### Matching a work function within films that contain aluminium

Among 9 films that contain aluminium, one with a work function of 4.207 eV (tolerance 0.030 eV) is wanted. Candidates are calculated singly with PBE in Quantum ESPRESSO 7.5. Earlier calculations give the following values of mean nearest-neighbour distance for the candidates.

| candidate | crystal structure | film | mean nearest-neighbour distance (Å) |
|---|---|---|---|
| Al2InN3(10-10) | P-3m1 | 13.1 Å | 1.99 |
| Ti2Al3Ir(010) | – | 12 Å, Ir at the surface | 2.69 |
| Al2RhRu(110) | P4/mmm | 10.6 Å | 2.56 |
| AlPt(001) | P2_13 | 4.9 Å | 2.52 |
| NbAl2Ni(100) | I-4m2 | 5.7 Å | 2.61 |
| Zn2Al5(100) | C2/m | 9.4 Å | 2.74 |
| AlGa2As2N(100) | I-4m2 | 5.7 Å | 2.21 |
| AlAg(100) | P2/m | 3.7 Å | 2.67 |
| GaAlP2(0001) | – | 13 Å, Al at the surface | 2.35 |

Previous results for films that contain aluminium show mean nearest-neighbour distance and work function moving in opposite directions in most cases, with a larger mean nearest-neighbour distance usually paired with a smaller work function. This guides the selection.

We start with AlAg(100). Its work function comes out as 3.959 eV. Too low. The next candidate, Al2RhRu(110), has a smaller mean nearest-neighbour distance of 2.56 Å and gives 4.726 eV. The last two results, on a straight line, reach the target at a mean nearest-neighbour distance of about 2.63 Å. We take NbAl2Ni(100) (2.61 Å), the nearest remaining, and get 4.210 eV. This crystal matches the target of 4.207 eV, and the search ends after three runs.